# Finding the biaxial strain in the (001) plane that gives CaTiO3 (cubic perovskite) a chosen density

Suppose we need the density of CaTiO3 (cubic perovskite) to be 3.806 g/cm³, to within 0.008 g/cm³. At which biaxial strain in the (001) plane does that happen? Calculations with PBE in Quantum ESPRESSO 7.5 can tell us. In this tutorial, the only settings we can run are -1, 0, +1 and +2 %.

At 0 %, the first run comes out at 3.865 g/cm³.

So far the value is too high. Since stretching a crystal usually lowers its density, the next setting should lie on the side this points to, so we try +2 %. It gives 3.756 g/cm³.

A straight line through the last two runs reaches the target at about +1.1 %. The nearest available setting is +1 %, which gives 3.811 g/cm³.

Since this lies within the tolerance, no further runs are needed.

For reference, here are all the runs from this walkthrough, listed in the order they were carried out.

```
strain (%)  density (g/cm³)
0                     3.865
2                     3.756
1                     3.811
```